### Searching crystals of space group I4/mmm that contain oxygen for a given volume per atom

Using MACE with MACE-MPA-0, the volume per atom is calculated for one of 10 crystals of space group I4/mmm that contain oxygen after another, until one comes within 0.70 Å³ of 17.24 Å³. Below is the mean atomic mass of each candidate, known beforehand.

| candidate | mean atomic mass (u) |
|---|---|
| HfTa3O8 | 70.8 |
| NbSb5O6 | 66.5 |
| Sr2VO4 | 41.5 |
| Fe2O3 | 31.9 |
| MgSc2O4 | 25.5 |
| Bi2SeO2 | 105.8 |
| Mg4Bi2O | 75.9 |
| CaO2 | 24.0 |
| Ca4Bi2O | 84.9 |
| Sr4Bi2O | 112.1 |

Among crystals of space group I4/mmm that contain oxygen, a higher mean atomic mass has mostly gone with a larger volume per atom in earlier results. That is a useful guide for picking the next candidate.

A first calculation for Sr2VO4 yields a volume per atom of 13.74 Å³. The value falls short, so the search turns to NbSb5O6, whose mean atomic mass is higher at 66.5 u. Its result is 16.76 Å³. This is the crystal that was being looked for, so the search ends here.